## Searching crystals of space group Pm that contain sulfur for a wanted density

I want to find which of 10 crystals of space group Pm that contain sulfur has a density of 5.44 g/cm³, within 0.10 g/cm³. I calculate the density one candidate at a time with PBE in GPAW. The candidates and their mean atomic masses, which are already known:

```json
[
  {"candidate": "Mn3ZnSe3S", "mean atomic mass (u)": 62.40},
  {"candidate": "Cu2H2SO", "mean atomic mass (u)": 29.53},
  {"candidate": "Zn3PbTeSe2S", "mean atomic mass (u)": 90.12},
  {"candidate": "Nb2Mo2Se5S", "mean atomic mass (u)": 80.46},
  {"candidate": "Cd2Hg2Se3S", "mean atomic mass (u)": 111.87},
  {"candidate": "Nb2GaCoS2", "mean atomic mass (u)": 63.10},
  {"candidate": "Ge4SeS3", "mean atomic mass (u)": 58.21},
  {"candidate": "Nb2Mo2Se3S3", "mean atomic mass (u)": 71.08},
  {"candidate": "GaAuTeS", "mean atomic mass (u)": 106.59},
  {"candidate": "Zn2Hg2TeSeS2", "mean atomic mass (u)": 100.33}
]
```

For crystals of space group Pm that contain sulfur, earlier results suggest that the density is mostly higher when the mean atomic mass is higher. I pick the next candidate with this in mind.

My first calculation is for Cu2H2SO. The result is 4.13 g/cm³. To bring the value up I go to a higher mean atomic mass: Mn3ZnSe3S at 62.40 u gives 4.24 g/cm³. The value falls short, so the next candidate is Zn3PbTeSe2S, with the higher mean atomic mass of 90.12 u. I get 5.42 g/cm³. So this is the one, found after three runs.